At which biaxial strain in the (0001) plane does the density of GaPO4 (P3_121) reach 3.462 g/cm³, within 0.010 g/cm³? We answer this with SevenNet-0 calculations in SevenNet. The calculations can be set up for the following settings and no others: -2.4, -1.2, 0, +1.2 and +2.4 %.

We start at 0 % and obtain 3.335 g/cm³.

It is known that stretching a crystal usually lowers its density. The value so far is too low, so the next run uses -1.2 %, with a result of 3.396 g/cm³.

From the last two runs, a linear estimate gives roughly -2.5 %. The nearest setting is -2.4 %, with a result of 3.459 g/cm³.

This meets the target of 3.462 g/cm³ within the tolerance, and the search stops.